### Selecting a crystal from crystals of three elements by its minimum direct gap

The question is which of 9 crystals of three elements has a minimum direct gap within 0.09 eV of 2.71 eV. Calculations with PBEsol in the unnamed plane-wave code are made for one candidate after another.

For each candidate, the mean nearest-neighbour distance is available from earlier calculations. The table that follows gives these values.

<table>
<tr><th>candidate</th><th>mean nearest-neighbour distance (Å)</th></tr>
<tr><td>SrW2O6 (C2/m)</td><td>1.967</td></tr>
<tr><td>Ge2SnN4 (Imma)</td><td>1.961</td></tr>
<tr><td>HfSiO4 (F-43m)</td><td>1.676</td></tr>
<tr><td>ScGaO3 (Cm)</td><td>1.920</td></tr>
<tr><td>MgGeAs2 (I-42d)</td><td>2.481</td></tr>
<tr><td>Ge2Bi2Te5 (Cm)</td><td>2.870</td></tr>
<tr><td>MgGeN2 (Pna2_1)</td><td>1.914</td></tr>
<tr><td>Ce3HfO8 (P4/mmm)</td><td>2.285</td></tr>
<tr><td>ScAlO3 (cubic perovskite)</td><td>1.954</td></tr>
</table>

Among crystals of three elements, a larger mean nearest-neighbour distance mostly goes with a smaller minimum direct gap, as earlier results show. The search uses this to choose the next candidate.

Beginning with Ge2SnN4, the calculated minimum direct gap is 0.72 eV.

Being below the target, this calls for a candidate with a smaller mean nearest-neighbour distance. HfSiO4, at 1.676 Å, gives 4.91 eV.

A straight line through the last two results puts the target at a mean nearest-neighbour distance of about 1.826 Å. Of the crystals left, MgGeN2 comes nearest (1.914 Å) and gives 2.74 eV.

This crystal is therefore the one that was sought.